Which biaxial strain in the (0001) plane brings the density of In2O3 (R-3c) to 7.19 g/cm³, within 0.01 g/cm³? Calculations with PBEsol, done in GPAW 26.7.0, settle this. Calculations can be done at -2, -1, 0, +1 and +2 % and at no other setting.

The search starts at 0 %. The result is 7.25 g/cm³.

The value so far is too high. Since stretching a crystal usually lowers its density, the next setting is +2 %. It gives 7.12 g/cm³.

A straight line through the last two runs reaches the target at about +0.9 %. The nearest available setting is +1 %. It gives 7.19 g/cm³.

This is close enough. The search stops.